IrMoSiGe (Pmm2): pressure required for a target volume per atom

We seek the pressure at which the volume per atom of IrMoSiGe (Pmm2) reaches 14.01 Å³ within 0.03 Å³, using calculations with PBE in CP2K. Computations were restricted to 0, 3, 6 and 9 GPa.

The calculation at 0 GPa comes first and gives 14.36 Å³. The result is too high. It is known that pressure lowers the volume per atom, which points to 3 GPa. The run at 3 GPa gives 14.16 Å³. A linear estimate from the last two runs puts the target at about 5.3 GPa. The nearest setting available is 6 GPa, which gives 13.99 Å³. This meets the target within tolerance, which ends the search.

The runs described above are summarized in the following table, in order of execution.

```
pressure (GPa),volume per atom (Å³)
0,14.36
3,14.16
6,13.99
```